The density of KTaO3 (cubic perovskite) is to be brought to 7.11 g/cm³, with a tolerance of 0.02 g/cm³, by varying the biaxial strain in the (110) plane. All values are obtained from PBEsol calculations in VASP. The settings at which a calculation may be performed are restricted to -2, -1, 0, +1 and +2 %.

The search is begun at 0 %, where 7.01 g/cm³ is found.

The next setting is fixed by the observation that stretching a crystal usually lowers its density. As the present value is too low, the run is made at −1 %. It gives 7.10 g/cm³. Since this lies within the tolerance, no further run is needed.